**Which of the silicon-doped crystals that contain sulfur has the wanted substitution energy**

Calculations in VASP 6.6.1 with PBE give the substitution energy of one candidate at a time. The search covers 9 silicon-doped crystals that contain sulfur. The target is 1.37 eV, within 0.20 eV.

Earlier calculations give the distance to the site's neighbours of each candidate. The table lists them.

<table>
<tr><th>candidate</th><th>crystal structure</th><th>defect</th><th>mean distance to neighbours (Å)</th></tr>
<tr><td>Cu3AsS4</td><td>Pmn2_1</td><td>Si-doped, cell of 32 atoms</td><td>2.169</td></tr>
<tr><td>AlGaCu2S4</td><td>I-4</td><td>Si-doped, cell of 32 atoms</td><td>2.306</td></tr>
<tr><td>Cs2TiPS</td><td>Pmmm</td><td>Si-doped, cell of 25 atoms</td><td>2.657</td></tr>
<tr><td>Ag3AsS4</td><td>P-43m</td><td>Si-doped, cell of 32 atoms</td><td>2.156</td></tr>
<tr><td>Li2Mg3As2S</td><td>P4/mmm</td><td>Si-doped, cell of 32 atoms</td><td>2.762</td></tr>
<tr><td>Ag3SbS3</td><td>R3c</td><td>Si-doped, cell of 28 atoms</td><td>2.175</td></tr>
<tr><td>Hf3As2S3</td><td>P-62m</td><td>Si-doped, cell of 24 atoms</td><td>2.855</td></tr>
<tr><td>AlCuS2</td><td>I-42d</td><td>Si-doped, cell of 32 atoms</td><td>2.328</td></tr>
<tr><td>Sb2Te2S</td><td>–</td><td>Si-doped, sheet, cell of 30 atoms</td><td>2.808</td></tr>
</table>

For silicon-doped crystals that contain sulfur, earlier results help. When the distance to the site's neighbours is larger, the substitution energy is mostly higher as well. The choice follows this trend.

Candidate one is Si-doped Ag3AsS4. Its calculated substitution energy is -1.87 eV. The value is below the target. Next is Si-doped Cs2TiPS, with a larger distance to the site's neighbours of 2.657 Å. It gives 1.24 eV. The result matches 1.37 eV within the tolerance. The search among the crystals stops here.